Question: at which biaxial strain in the (10-10) plane does the strain normal to the plane of In6As5N (P31m) reach -0.47 %, within 0.08 %? Calculations with r2SCAN+D4 in the unnamed plane-wave code answer it. The set of possible settings is fixed. It consists of -1, -0.5, +0.5 and +1 %.

Start at -0.5 %. Result: 0.45 %. Because a crystal that is stretched in a plane usually gets thinner across it and the current value is too high, the next setting to try is +0.5 %. This yields -0.43 %. This lies within the tolerance. The search ends.